## A target elastic constant C11 among crystals that contain antimony

This search looks through 12 crystals that contain antimony for an elastic constant C11 of 77 GPa, within 2 GPa. I ran PET-MAD-S 1.6 calculations in UPET for one candidate after another.

The table below gives the volume per atom of each candidate, taken from earlier calculations.

| candidate | structure | volume per atom (Å³) |
|---|---|---|
| BaSbH | R3m | 30.3 |
| In6SbAs3N2 | P3m1 | 24.6 |
| Ga3SbAsN | P3m1 | 20.6 |
| Al2Ga2SbAs3 | R3m | 24.3 |
| Al6SbN5 | P3m1 | 13.0 |
| In5Sb4As | I-4m2 | 33.6 |
| In7Sb6As | R3m | 34.0 |
| InB2Sb2As | I-4m2 | 22.0 |
| Al3Ga4Sb3As4 | R3m | 25.5 |
| AlInB2Sb4 | P-4m2 | 24.5 |
| CaZn2SbP | P3m1 | 22.1 |
| In4SbAs2P | R3m | 29.2 |

Earlier results for crystals that contain antimony show that those with a larger volume per atom mostly have a lower elastic constant C11. I use this to guide the choice.

1. I started with In6SbAs3N2 and obtained 93 GPa.
2. To bring the value down, I picked Al3Ga4Sb3As4, with a larger volume per atom (25.5 Å³), and got 108 GPa.
3. Contrary to the rule of thumb, Al3Ga4Sb3As4 lies further from the target. The volume per atom is evidently not all that counts, and I went on with further candidates. Since the value exceeds the target, I took In4SbAs2P, whose volume per atom is larger at 29.2 Å³. The result was 91 GPa.
4. From a straight line through the last two results, the target lies at a volume per atom of about 32.2 Å³. The run for In5Sb4As, the nearest remaining candidate at 33.6 Å³, gave 81 GPa.
5. The result is above the target. Next came In7Sb6As, with a larger volume per atom of 34.0 Å³, which gave 78 GPa.

This is the crystal the search was meant to find, and no further candidates need checking.